### Picking one of the crystals that contain lead by its elastic constant C12

Here we search 11 crystals that contain lead for an elastic constant C12 of 81.2 GPa. The tolerance is 2.0 GPa. We calculate one candidate after the other with SevenNet-l3i5 in SevenNet. The table below lists the volume per atom for every candidate, taken from earlier calculations.

```
candidate  structure  volume per atom (Å³)
Si5SnPbC5       P3m1                  13.7
Li2PbTeO6         R3                  11.4
ZrAl2PbO6      P-3m1                  12.6
GePb        wurtzite                  33.4
Si11Pb          P3m1                  22.2
BaSrPb2O6     P4/mmm                  16.2
Ba2SnPbO6       I4/m                  15.6
CrPb2         P6_222                  26.0
SrNb2PbO6     P4/mmm                  13.8
NbRuPb2O6     P4/mmm                  13.4
Ca3PbO         Pm-3m                  23.3
```

Earlier results give us a rule of thumb for crystals that contain lead. When the volume per atom is larger, the elastic constant C12 is mostly lower. This guides which candidate we try.

We start with CrPb2. The result is 47.0 GPa. Too low. The next candidate should have a smaller volume per atom. We choose BaSrPb2O6, whose volume per atom is 16.2 Å³, and get 59.1 GPa. This is too low, so we go to a crystal with a smaller volume per atom. That is ZrAl2PbO6, with 12.6 Å³. Its result is 108.1 GPa. The linear estimate from the last two results is a volume per atom of about 14.6 Å³. SrNb2PbO6, at 13.8 Å³, is the nearest one left. Its result is 87.4 GPa. This is too high, so we go to a crystal with a larger volume per atom. That is Ba2SnPbO6, with 15.6 Å³. Its result is 75.6 GPa. So far the results point to a window. The wanted crystal should have its volume per atom between 13.8 Å³ and 15.6 Å³. That follows from the data and from the rule we searched by. But no untried candidate sits in that window, so the search closes empty. Closest so far: Ba2SnPbO6, with 75.6 GPa.